## Finding the pressure at which SiC (P3m1) reaches a target lattice parameter a

Using LAMMPS with Tersoff, we search for the pressure that gives SiC (P3m1) a lattice parameter a of 3.0088 Å, accepting any result within 0.0030 Å of this value. The setup permits computations at 0, 5, 10 and 15 GPa, and no further settings are included in the series.

The first run, at 15 GPa, gives 2.9999 Å. As the current result is too low and pressure usually shortens the lattice parameters, the search continues on the side this indicates, with 10 GPa. That run gives 3.0139 Å. No setting reaches the target of 3.0088 Å within the tolerance. The results for the neighbouring settings 10 GPa and 15 GPa lie on either side of it, and 10 GPa, with 3.0139 Å, is the closer one. A straight line through both results crosses the target at approximately 11.8 GPa.